Goal: a volume per atom of 21.9 Å³ for LuAu (CsCl type), within 0.1 Å³, by varying the biaxial strain in the (001) plane. All runs use CHGNet 0.3.0 in the chgnet package. Each run must use one of the following settings: -1.5, 0, +1.5 and +3 %.

A first run at 0 % yields 22.1 Å³.
With the value too high, the search moves toward -1.5 % because stretching a crystal usually gives it more volume. That run gives 21.9 Å³.
With this result inside the tolerance, the search for 21.9 Å³ is complete.